This memo records a search for the biaxial strain in the (11-20) plane at which RhRu (R-3m) has a volume per atom of 13.61 Å³, within 0.02 Å³, using PET-OMat-S in UPET. Only the settings -2.25, -1.5, -0.75 and 0 % can be run.

The search starts at 0 %, which gives 13.91 Å³.

Stretching a crystal usually gives it more volume. With the value too high, this points to −0.75 % as the next setting. Result: 13.76 Å³.

A straight line through the last two runs reaches the target at about −1.50 %. The nearest available setting is −1.5 %, which gives 13.62 Å³.

The target of 13.61 Å³ is met within tolerance, and the search stops here.